The aim is a density of 6.225 g/cm³ (tolerance 0.008 g/cm³) for Sb2TeSe2 (R-3m), to be reached by adjusting the biaxial strain in the (0001) plane. All runs are carried out with GPAW at the PBE+D3(BJ) level. Calculations are available only at the settings 0, +1, +2 and +3 %.

A first calculation is made at 0 %, with the result 6.337 g/cm³.

Because stretching a crystal usually lowers its density, a value that is too high indicates on which side the search should continue. Accordingly, +2 % is tried next, and 6.227 g/cm³ is obtained. With this result inside the tolerance, the search is complete after two runs.